Finding the biaxial strain in the (001) plane that gives SiSe2 (Ibam) a chosen in-plane stress

Runs in VASP 6.6.1 with rev-vdW-DF2 are used to find the biaxial strain in the (001) plane at which the in-plane stress of SiSe2 (Ibam) comes to 0.19 GPa, to within 0.04 GPa. No setting other than -1.5, -0.75, +0.75 and +1.5 % can be run.

At +1.5 %, the first calculation gives 0.34 GPa. The value so far is too high. Since more stretching needs more tensile stress, the next setting is +0.75 %, on the side this points to. It gives 0.17 GPa. That is within the tolerance, so the search ends here.